Target: a strain normal to the plane of -0.571 % ± 0.080 % for GaInAsP (R3m). Parameter varied: biaxial strain in the (0001) plane. Method: LDA, VASP. Only the settings -1.5, -0.75, +0.75 and +1.5 % are available for the calculations.

An initial run at -1.5 % returns 0.836 %. At this stage the result is too high, and a crystal that is stretched in a plane usually gets thinner across it. Setting -0.75 % is therefore run next. It gives 0.413 %. The last two runs, joined by a straight line, place the target at about +0.99 %. At +0.75 %, the nearest setting available, the result is -0.405 %. The change was in the right sense but too small. A run further along, at +1.5 %, yields -0.809 %. No setting meets the tolerance. The target of -0.571 % lies between the results for the neighbouring settings +0.75 % and +1.5 %, but neither result is close enough. The nearer is +0.75 %, with -0.405 %. A straight line between the two results reaches the target at about +1.06 %.